I looked for a crystal among 11 crystals of four elements with a formation energy of 0.1588 eV/atom within 0.0300 eV/atom, calculating one candidate at a time with PBEsol in the unnamed code.

The volume per atom for each candidate, from earlier calculations:

| candidate | volume per atom (Å³) |
|---|---|
| LiTaGaP3 (Ama2) | 15.908 |
| ZrTiTa2W2 (Pmma) | 17.587 |
| Zr3Al3PdRh2 (P-62m) | 16.979 |
| Al2Ga3SbP4 (R3m) | 21.789 |
| Co2Ni2SiGe3 (Pm) | 12.582 |
| In3SbAsN (P3m1) | 25.384 |
| TiRuWC (P6_3mc) | 12.447 |
| AlInSbAs (P3m1) | 28.589 |
| AlSbAsN (R3m) | 20.115 |
| Zr3Mo3C2N4 (P-3m1) | 11.359 |
| Ni4Pt4Si5Ge3 (Pm) | 13.885 |

Earlier results for crystals of four elements show that those with a larger volume per atom mostly have a higher formation energy. I used this to choose the candidates. For Ni4Pt4Si5Ge3, the first candidate, the result is -0.5759 eV/atom. Too low. I moved to a larger volume per atom with In3SbAsN (25.384 Å³), which gives 0.1699 eV/atom. This crystal is the one being sought, so the search ends after two runs.